## Finding a crystal with a given minimum direct gap among crystals of two elements

Our task is to find, among 11 crystals of two elements, a crystal with a minimum direct gap of 4.3 eV, within 0.3 eV. Each candidate is calculated in turn with PBE0@PBE, using GPAW. The geometries entering these calculations come from a prior relaxation with PBE. The mean atomic mass of each candidate is known beforehand and is listed below.

```
candidate    structure  mean atomic mass (u)
ZnS             P6_3mc                    49
WSe3            P4/ncc                   105
SiO2                Cc                    20
SiSe2            I-42d                    62
RuSi             P2_13                    65
ZrO2          fluorite                    41
SiGe       zinc blende                    50
KI           CsCl type                    83
SnC        zinc blende                    65
CdF2              Pbcn                    50
CaF2          fluorite                    26
```

Among crystals of two elements, a higher mean atomic mass has mostly gone together with a smaller minimum direct gap in earlier results. We use this trend to decide which candidate to try next.

Our first choice is CdF2, for which we obtain 5.7 eV.

This is too high, so a crystal with a higher mean atomic mass is chosen next: SiSe2, with a mean atomic mass of 62 u. It gives 4.2 eV.

That falls within the tolerance, so the search ends here with this crystal after two runs.